For Na3LiZn2S4 (Imm2), the task is to find the strain along [100] under uniaxial stress at which the mean nearest-neighbour distance comes to 2.527 Å, give or take 0.001 Å. The runs were done with PBE in SIESTA. One thing to be aware of is that the setting cannot be varied freely. Runs are possible at 0, +0.8, +1.6 and +2.4 % and at no other values.

The first run, at 0 %, gives 2.520 Å. The current result is too low, and stretching a crystal usually moves its atoms apart. Putting those two together, the next setting to try was +1.6 %. It gave 2.528 Å. This is close enough to the target of 2.527 Å, and the search ends after two runs. Exactly 2.527 Å would lie at about +1.400 %, judging by interpolation between the runs.